Aim of this experiment: find, among 11 crystals that contain selenium, one with a transverse speed of sound of 2.12 km/s (tolerance 0.06 km/s). Method: PBEsol in the unnamed plane-wave code, one candidate after the other.

Each candidate is listed below with its mean atomic mass, which is known in advance.

```
candidate	mean atomic mass (u)
TlAgSe2 (I-42d)	118
MgSe (rock salt)	52
MgCu2SiSe2S2 (Fmm2)	50
MgAg2SiSe4 (I-42m)	73
KInSe2 (R-3m)	78
Cd5HgSe3S3 (P3m1)	91
CaMgGaAgSe4 (I-4)	70
Mg3Cd3SeS5 (Pmm2)	54
Li2Al2TeSe3 (C2)	54
ZnHgSeS (Pmm2)	94
Cu2HgGeTeSeS2 (Cm)	84
```

Earlier results for crystals that contain selenium show that those with a higher mean atomic mass mostly have a lower transverse speed of sound. This guides the choice of the next candidate.

The first candidate is Cu2HgGeTeSeS2. Its transverse speed of sound comes out as 1.95 km/s.

We are below the target and go to a lower mean atomic mass: the calculation for KInSe2, with a mean atomic mass of 78 u, yields 2.08 km/s.

That meets the target of 2.12 km/s, so the search stops with this crystal.